Goal: find the biaxial strain in the (010) plane at which GaB3P2N2 (Imm2) has a maximum zone-centre phonon frequency without LO shift of 1196.22 cm⁻¹ (±2.00 cm⁻¹). All runs used GFN1-xTB in tblite 0.8.0. Runs are only available at -0.8, 0, +0.8 and +1.6 %.

At 0 % the result is 1208.74 cm⁻¹.

That is too high, and one run doesn't tell which way to go, so I tried +1.6 %: 1185.21 cm⁻¹.

A linear estimate from the last two runs points to about +0.85 %, so I ran the nearest setting, +0.8 %: 1196.00 cm⁻¹.

Close enough to 1196.22 cm⁻¹, so that ends the search after three runs.

All runs, in the order they were made:

```
strain (%)  max. phonon at Γ, no LO shift (cm⁻¹)
0                                        1208.74
1.6                                      1185.21
0.8                                      1196.00
```